We search for the thickness of a film with (111) faces at which the mean nearest-neighbour distance of Mg2Ge (antifluorite) equals 2.7347 Å within 0.0006 Å, using PBE in VASP 6.6.1. Runs can only be done at 3.7, 7.4, 11.1 and 14.8 Å. Nothing in between is available.

Starting at 3.7 Å, the calculation returns 2.7330 Å. Run 1 was at an end of the available range. The value was too low. The search continues on the one remaining side. Setting 11.1 Å gives 2.7363 Å.

The results at 3.7 Å and 11.1 Å enclose the target. At 7.4 Å, between them, the calculation gives 2.7348 Å. This meets the tolerance, which ends the search after three runs.